The net spin moment per atom of Co5Ru (C2/m) depends on the biaxial strain in the (100) plane. The setting at which it reaches 1.099 μB, within 0.010 μB, is located here by calculations with PBEsol in VASP 6.6.1. The available settings are restricted to -3, -2, -1 and 0 %, and no intermediate values can be computed.

The search begins at 0 %, where the value obtained is 1.289 μB. A value that is too high at the extreme setting used first confines the search to one side. Accordingly, the next run is made at -2 % and gives 1.163 μB. A linear estimate from the last two results places the target near -3.0 %. The run is therefore made at -3 %, the closest setting available, and yields 1.096 μB. It agrees with the target of 1.099 μB within the tolerance, which concludes the search.